In this protocol the pressure is varied until the mean nearest-neighbour distance of V2Cu3Ir3 (P-4m2), calculated with PBEsol in GPAW 26.7.0, matches 2.543 Å within 0.003 Å. Within the present set of calculations, the setting can take only the values 0, 5, 10, 15 and 20 GPa, and values in between are not accessible.

We begin at 20 GPa, where the calculation yields 2.532 Å.

As the current result is too low and pressure usually brings the atoms closer together, the search continues on the side this indicates, with 15 GPa. That run gives 2.545 Å.

The result therefore agrees with the target of 2.543 Å within the tolerance, and no further runs are needed.